Among 9 crystals of space group Pnma, we look for one with an electronic permittivity of 2.43 within 0.07. PBE calculations in the unnamed code handle one candidate after the other.

The table below shows the band gap of each candidate, as found in earlier calculations.

```
candidate	band gap (eV)
PbF2	4.4
CaF2	7.5
BaI2	3.5
CaH2	3.0
YAlO3	5.7
SrF2	7.0
CdF2	2.8
BaF2	7.0
GeF2	3.8
```

This trend holds for crystals of space group Pnma in earlier results: as the band gap gets larger, the electronic permittivity mostly gets lower. It guides which candidate comes next.

1. First, we calculate PbF2 and obtain 3.49.
2. The result exceeds the target. We pick SrF2, with a larger band gap of 7.0 eV, and obtain 2.37.

This crystal reaches the target of 2.43 within the tolerance, and the search stops.